The question was which of 11 crystals of space group P3m1 that contain arsenic has a volume per atom of 25.559 Å³, within 0.600 Å³. We calculated the volume per atom for one candidate at a time with PBE in VASP 6.6.1.

We used the known mean atomic mass of the candidates, listed here.

| candidate | mean atomic mass (u) |
|---|---|
| Al2GaAsP2 | 43 |
| AlIn5Sb4As2 | 103 |
| AlSb2As3 | 83 |
| Ga2InAs3 | 80 |
| AlGa2AsP2 | 51 |
| GaInBAs3 | 70 |
| Sr3As4P2I4 | 87 |
| Ga4In2As3N3 | 65 |
| Al2GaAsN2 | 38 |
| TiGaInAs3 | 76 |
| Mg2CdAsP | 53 |

Earlier results had shown that, for crystals of space group P3m1 that contain arsenic, the mean atomic mass and volume per atom mostly rise together, a higher mean atomic mass going with a larger volume per atom. This informed the choice.

We started with Al2GaAsP2, which gave 21.742 Å³.

The value was below the target. We moved to a higher mean atomic mass and took Mg2CdAsP (53 u), which gave 21.257 Å³.

Against the rule of thumb, Mg2CdAsP took the result further from the target. The mean atomic mass alone did not decide it, and we continued. Since the result was too low, we chose Ga4In2As3N3, with a higher mean atomic mass (65 u). Its result was 17.676 Å³.

Ga4In2As3N3 did not follow the rule of thumb: its result lay further from the target. The mean atomic mass was not all that mattered, so we kept going. Since the result was too low, we chose Sr3As4P2I4, with a higher mean atomic mass (87 u). Its result was 37.199 Å³.

A straight line through the last two results put the target at a mean atomic mass of about 74 u. The nearest remaining candidate was TiGaInAs3 (76 u), which gave 26.077 Å³.

The result was within the tolerance, and the search ended with this crystal.